This example asks at which thickness of a film with (110) faces the electron affinity of AlN (zinc blende) equals 3.169 eV, to within 0.010 eV. We answer it by calculations in CP2K 2026.2 with PBE. These calculations start from structures that had been relaxed with PBEsol, not with the method used for the values themselves. Calculations are available only at the following settings: 6.2, 7.7, 9.3 and 10.8 Å.

At 9.3 Å, the first calculation gives 3.081 eV. This is too low, and a single run does not show which way to go. So a second run is made at 6.2 Å. It gives 3.280 eV. One of the runs at 6.2 Å and 9.3 Å is above the target and the other below, so 7.7 Å, between them, comes next. It gives 3.174 eV. The search therefore ends after three runs, since the result is within the tolerance.

The following table gathers every run from this section, in the order in which it was performed.

| thickness (Å) | electron affinity (eV) |
|---|---|
| 9.3 | 3.081 |
| 6.2 | 3.280 |
| 7.7 | 3.174 |